The biaxial strain in the (0001) plane is sought at which Si7Ge (R3m) has a mean nearest-neighbour distance of 2.322 Å (tolerance 0.003 Å). Runs are done with PET-OMAD-S in UPET 0.3.1. Calculations are restricted to the settings -4.5, -3, -1.5 and 0 %.

The initial calculation is made at 0 % and returns 2.355 Å.

The result so far is too high, and stretching a crystal usually moves its atoms apart. On that basis the search continues with −1.5 %, which returns 2.340 Å.

The last two runs, joined by a straight line, point to roughly −3.3 %. Run at −3 %: 2.321 Å.

This is within tolerance of the target, and the search ends.

The runs described above are listed below in the order in which they were carried out.

```
strain (%)  mean nearest-neighbour distance (Å)
0                                         2.355
−1.5                                      2.340
−3                                        2.321
```